### Selecting among crystals that contain silicon by effective hole mass

Which of 12 crystals that contain silicon reaches an effective hole mass of 2.085 mₑ, to within 0.100 mₑ? Candidates are calculated in turn with PBE in VASP 6.6.1.

Values of the band gap, known from earlier calculations, are given for each candidate in the table below.

```json
[
  {"candidate": "Si2SnCO8 (P3)", "band gap (eV)": 2.62},
  {"candidate": "HfNiSi (half-Heusler)", "band gap (eV)": 0.68},
  {"candidate": "CaLi2Si2O6 (R-3)", "band gap (eV)": 3.17},
  {"candidate": "Ti2Pt2SiGe (P-4m2)", "band gap (eV)": 0.87},
  {"candidate": "MnSiCO (Cm)", "band gap (eV)": 1.16},
  {"candidate": "Mg2SiO4 (Pnma)", "band gap (eV)": 4.66},
  {"candidate": "Mg2TiSiO6 (Cm)", "band gap (eV)": 2.06},
  {"candidate": "MgZn3Si4N8 (P1)", "band gap (eV)": 3.27},
  {"candidate": "Zr2TiSiO8 (C2/m)", "band gap (eV)": 1.47},
  {"candidate": "Zr6SiGeO16 (C2)", "band gap (eV)": 4.00},
  {"candidate": "Si2GeSn3N8 (C2)", "band gap (eV)": 0.88},
  {"candidate": "SiGeO4 (Pmmm)", "band gap (eV)": 2.60}
]
```

The choice is guided by earlier results for crystals that contain silicon: in these, a larger band gap mostly comes with a larger effective hole mass.

MnSiCO comes first and gives 1.202 mₑ. With the result below the target, the search moves to a larger band gap and takes Mg2TiSiO6 (2.06 eV), which gives 3.673 mₑ. From a linear estimate, the target should correspond to a band gap of about 1.48 eV. Next is Zr2TiSiO8, whose band gap of 1.47 eV is nearest to that, giving 2.075 mₑ. The target of 2.085 mₑ is met by Zr2TiSiO8, at 2.075 mₑ, after three runs.